The task is to find the biaxial strain in the (001) plane at which TiMoN2 (Imm2) has a volume per atom of 9.52 Å³, within 0.02 Å³. Calculations with r2SCAN+rVV10 in VASP 6.6.1 provide the answer. You can run the calculation only at -2.4, -1.6, -0.8 and 0 %.

At 0 %, the first calculation yields 9.76 Å³. The current value is too high. From physics we know that stretching a crystal usually gives it more volume, so -0.8 % is the sensible next choice. It yields 9.64 Å³.

A straight line through the two latest points meets the target at roughly -1.60 %. At -1.6 %, the nearest setting, the result is 9.52 Å³. This lies within the tolerance, so the search stops.